# Target minimum optical phonon frequency of GeSnO4 (Cmmm): determination of the strain along [100] under uniaxial stress

Target: a minimum optical phonon frequency of 126 cm⁻¹ for GeSnO4 (Cmmm), within 1 cm⁻¹, set by strain along [100] under uniaxial stress. Runs use PBEsol in VASP 6.6.1. Calculations are available only at 0, +1.5, +3 and +4.5 %.

First run: 0 %, with 116 cm⁻¹. The first run used an extreme setting and gave a value that is too low, which leaves settings on one side only. The next is +3 %, giving 129 cm⁻¹. The target lies between the results at 0 % and +3 %, so the next run is at +1.5 %, between them. It gives 124 cm⁻¹. The search ends without a match. Settings +1.5 % and +3 % are neighbours whose results bracket 126 cm⁻¹, yet both fall outside the tolerance. Closest is +1.5 %, at 124 cm⁻¹, and a straight line between the two results meets the target near +2.1 %.